The task is to find, among 15 crystals of space group P3m1, one whose Young's modulus equals 107.3 GPa within 8.0 GPa. Each candidate is calculated in turn with MACE at the MACE-MPA-0 level. The table below lists the candidates together with their volume per atom, as obtained in earlier calculations.

<table>
<tr><th>candidate</th><th>volume per atom (Å³)</th></tr>
<tr><td>TaW5N6</td><td>11.916</td></tr>
<tr><td>FeCoPt</td><td>13.245</td></tr>
<tr><td>HfNb2CN2</td><td>11.327</td></tr>
<tr><td>In3SbAs2</td><td>31.878</td></tr>
<tr><td>InAuPdSn</td><td>21.996</td></tr>
<tr><td>Ir7SiGe</td><td>14.951</td></tr>
<tr><td>InB5Sb4P2</td><td>18.609</td></tr>
<tr><td>ZrTaC</td><td>15.125</td></tr>
<tr><td>Mg4GeSnO8</td><td>12.004</td></tr>
<tr><td>Ga3SbAs2</td><td>25.707</td></tr>
<tr><td>MgZnCd2Se2S2</td><td>25.889</td></tr>
<tr><td>Co3Ni2Pd</td><td>11.824</td></tr>
<tr><td>NbCrMo</td><td>15.139</td></tr>
<tr><td>Al3SbAs2</td><td>25.240</td></tr>
<tr><td>LuScAl2O6</td><td>12.061</td></tr>
</table>

Among crystals of space group P3m1, those with a larger volume per atom have mostly been found to have a lower Young's modulus. The choice is guided accordingly.

The first crystal calculated is LuScAl2O6, with a Young's modulus of 116.9 GPa. Too high a value calls for a larger volume per atom, and FeCoPt, with 13.245 Å³, is calculated next, yielding 200.6 GPa. With FeCoPt, the distance to the target increases, so the volume per atom cannot be the only relevant quantity. The search is carried on. Since the result is too high, a larger volume per atom is required. The candidate InAuPdSn (21.996 Å³) gives 52.3 GPa. A straight line through the last two results puts the target at a volume per atom of about 18.751 Å³. Of the candidates left, InB5Sb4P2 comes nearest, at 18.609 Å³. It gives 111.9 GPa. The search is ended here, since this crystal is the one sought. It was found after four runs.